This search concerns Al2GaIn2Sb5 (Cm) and its volume per atom. The target is 30.69 Å³, with a tolerance of 0.10 Å³. The setting to vary is the biaxial strain in the (001) plane, and the runs use PBEsol in GPAW. Runs can be carried out at -4.5, -3, -1.5 and 0 % and at no other settings.

A first calculation at 0 % yields 30.92 Å³. The current value is too high. From physics, stretching a crystal usually gives it more volume. The search therefore moves to -3 %. This run gives 29.86 Å³. One result is above the target and one below, at -3 % and 0 %. The next run uses -1.5 %, a setting between them. The result is 30.39 Å³. Between -1.5 % and 0 % the result passes the target of 30.69 Å³. Neither of these neighbouring settings lands within the tolerance. There is no further setting between them. The closest is 0 %, giving 30.92 Å³. Linear interpolation places the target at about -0.7 %.